The aim was a volume per atom of 13.67 Å³ for TaNbCN (Pm), within 0.01 Å³, by adjusting the strain along [100] under uniaxial stress. All runs were PBE calculations in CP2K. We can run at -3, -1.5, 0, +1.5 and +3 %, but not at anything in between or beyond those.

Starting at +3 %, I obtained 13.81 Å³. Because stretching a crystal usually gives it more volume, a value that is too high tells you which side of the range to search. I therefore went to +1.5 % and got 13.76 Å³. A straight line through the last two runs reaches the target at about -1.2 %. The nearest available setting is -1.5 %, which gave 13.64 Å³. The results at -1.5 % and +1.5 % bracket the target, so I went to 0 %, between them, and obtained 13.71 Å³. So the search ends without a match. The target, 13.67 Å³, falls between the results for the neighbouring settings -1.5 % and 0 %, and neither is within the tolerance. The closest result is 13.64 Å³, for -1.5 %. On a straight line between the two, the target would be met at about -0.9 %.